# Crystals that contain selenium: search for a crystal with the required minimum direct gap

This record covers a search among 12 crystals that contain selenium for a minimum direct gap of 0.55 eV within 0.08 eV. The minimum direct gap of each candidate was calculated individually, using RPBE+D3 in VASP. For all candidates, the mean atomic mass was available beforehand, as listed below.

```
candidate        structure  mean atomic mass (u)
In2SeS              Pmn2_1                  85.2
KLiH2Se2             P-4m2                  34.3
Al2TeSe                R3m                  65.1
Cd3HgSe4             P-43m                 106.7
CdSe              wurtzite                  95.7
MgZn2CdSe4              Pm                  72.9
Mg2Zn4Te3Se3          P3m1                  77.5
BiSbTeSe2              R3m                 123.3
Ga2TeSe                R3m                  86.5
ZnSe           zinc blende                  72.2
Li2Se         antifluorite                  31.0
BiSbTe2Se              R3m                 133.0
```

The candidates were ordered using a trend found in earlier results for crystals that contain selenium: those with a higher mean atomic mass mostly had a smaller minimum direct gap.

The first candidate was Li2Se, with a minimum direct gap of 3.75 eV. To bring the value down, a higher mean atomic mass was needed. BiSbTe2Se, at 133.0 u, was calculated and returned 0.48 eV. The result met the target of 0.55 eV within the tolerance, so this was the crystal being sought.